**Determination of the share of La replaced by Y at which La2O3 (P-3m1) attains a specified lattice parameter a**

This record addresses the following question: at which share of La replaced by Y does the lattice parameter a of La2O3 (P-3m1) reach 3.830 Å, within 0.010 Å? The answer is determined by calculations with PET-OMat-S in UPET. Results exist for the settings 0, 25, 50 and 100 % only. Intermediate settings were not computed.

A first calculation at 25 % gives 3.885 Å. The result lies above the target. To establish the direction, a second calculation is performed at 0 %, which yields 3.940 Å. A linear estimate from the last two results places the target near 50 %. The closest setting, 50 %, gives 3.825 Å. The search therefore ends, having required three runs in total.